Among 10 crystals that contain aluminium, one with a maximum atomic spin moment of 1.54 μB (tolerance 0.20 μB) is sought. Each candidate is calculated separately, PBE+U in VASP 6.6.1. Each candidate's volume per atom is already known from earlier calculations, as listed below.

| candidate | structure | volume per atom (Å³) |
|---|---|---|
| MnAlNiO4 | Imma | 10.38 |
| GdAlCo4 | P6/mmm | 14.39 |
| LiAlNi2O4 | P4/nmm | 11.12 |
| EuAl3In | Imma | 22.31 |
| Gd3AlSe2S4 | Cmc2_1 | 24.84 |
| AlNi2O4 | spinel | 9.89 |
| MnAlGaO4 | Imma | 10.67 |
| GdAlGa2Ni2 | P6/mmm | 16.06 |
| LaMnAlO5 | P3_1 | 13.95 |
| Rb2V2Al2O7 | P1 | 19.91 |

Earlier results for crystals that contain aluminium show that those with a larger volume per atom mostly have a larger maximum atomic spin moment. This guides the choice of the next candidate. The search starts at EuAl3In, which gives a maximum atomic spin moment of 6.70 μB. The result is too high. Moving to a smaller volume per atom, MnAlGaO4 at 10.67 Å³ gives 4.59 μB. Too high, so a crystal with a smaller volume per atom is next: AlNi2O4 (volume per atom 9.89 Å³). It gives 1.64 μB. This crystal is the one that was looked for, and the search ends.